**The pressure at which SiGe (Cm) reaches a target mean nearest-neighbour distance**

Using optB88-vdW in CP2K, we determine the pressure at which SiGe (Cm) attains a mean nearest-neighbour distance of 2.3814 Å, to within 0.0020 Å. We compute this quantity only at 0, 1, 2 and 3 GPa.

At 1 GPa, the calculation yields 2.3927 Å. With the current value too high, we turn to 3 GPa, because pressure usually brings the atoms closer together. This run yields 2.3731 Å. From a linear estimate, the target lies at about 2.2 GPa. The nearest setting we can use is 2 GPa, and it yields 2.3826 Å. This result lies within the tolerance, and the search ends.